## A wanted minimum direct gap for AlB3N4 (P-6m2) by adjusting the pressure

The question is which pressure gives AlB3N4 (P-6m2) a minimum direct gap of 4.05 eV, with a tolerance of 0.04 eV. G0W0@PBEsol calculations in VASP settle it. The crystal structures were relaxed beforehand with r2SCAN+D3(BJ). The available settings are 0, 2, 4 and 6 GPa. No other setting can be run.

The search begins at 0 GPa, with a result of 4.40 eV. The first run used the setting at one end of the range, and its result was too high. Only settings on one side remain, so the next run used 4 GPa, which gave 3.84 eV. A straight line through the last two runs reaches the target at about 2.5 GPa. The nearest available setting, 2 GPa, gives 4.07 eV. Since the result is within the tolerance, the search ends.